Task: find which of 9 crystals of four elements has a band gap of 2.82 eV, within 0.07 eV. The band gap is calculated for one candidate at a time with HSE06 in VASP. Crystal structures come from a prior relaxation with r2SCAN. The mean atomic mass of each candidate is already known:

<table>
<tr><th>candidate</th><th>structure</th><th>mean atomic mass (u)</th></tr>
<tr><td>BaTiAl2O6</td><td>R32</td><td>33.52</td></tr>
<tr><td>AlGaInAs3</td><td>P6_3mc</td><td>72.72</td></tr>
<tr><td>TiMoCN</td><td>R3m</td><td>42.46</td></tr>
<tr><td>AlGa5As2P4</td><td>P3m1</td><td>54.11</td></tr>
<tr><td>LiTa2AgS6</td><td>R3</td><td>66.91</td></tr>
<tr><td>Sc3Al2GaN6</td><td>Amm2</td><td>28.55</td></tr>
<tr><td>Si2GePbO8</td><td>P3m1</td><td>38.67</td></tr>
<tr><td>ScAl2GaSe6</td><td>R3</td><td>64.25</td></tr>
<tr><td>TaNb2AsO10</td><td>Amm2</td><td>42.98</td></tr>
</table>

For crystals of four elements, the band gap is mostly smaller where the mean atomic mass is higher, according to earlier results. The next candidate is chosen on this basis. Starting with AlGaInAs3, the result is 0.97 eV. The result lies below the target, so the search moves to a lower mean atomic mass. AlGa5As2P4, at 54.11 u, gives 1.15 eV. Since the value is too low, the next candidate is BaTiAl2O6, whose mean atomic mass is lower (33.52 u). Result: 2.80 eV. The crystal therefore meets the target 2.82 eV, which completes the search.